Target: an effective electron mass of 0.589 mₑ within 0.030 mₑ. Candidates: 11 crystals that contain tin. Calculations: PBE, CP2K 2026.2, one at a time. All structures were first relaxed with r2SCAN.

The table lists the minimum direct gap of each candidate as obtained in earlier calculations.

```
candidate      structure  minimum direct gap (eV)
SiGeSnO6              Cc                     2.81
KLaSn2O6          P4/mmm                     1.81
Tl2SnAs2S6           P-3                     1.05
SiGeSnS6              Cc                     1.93
Ba4Sn5PbO15       P4/mmm                     1.18
Si3SnO8             Fmm2                     3.59
SiGeSnSe6             Cc                     1.36
BaTi2SnO6           Amm2                     2.05
Ge2SnTe2Se          P3m1                     0.56
Si2GeSnO8           P3m1                     3.00
Zn2CdSn3Se3S3       P31m                     0.95
```

For crystals that contain tin, earlier results indicate that minimum direct gap and effective electron mass mostly rise together: a larger minimum direct gap usually means a larger effective electron mass. The next candidate is picked on this basis.

1. First, SiGeSnO6. Result: 0.394 mₑ.
2. Too low, so a crystal with a larger minimum direct gap is next: Si3SnO8, with minimum direct gap 3.59 eV. It gives 0.869 mₑ.
3. Linear estimate from the last two results: minimum direct gap about 3.13 eV. Closest remaining candidate: Si2GeSnO8, at 3.00 eV. Result: 0.564 mₑ.

The result matches the target 0.589 mₑ, so this is the crystal looked for. The search stops after three runs.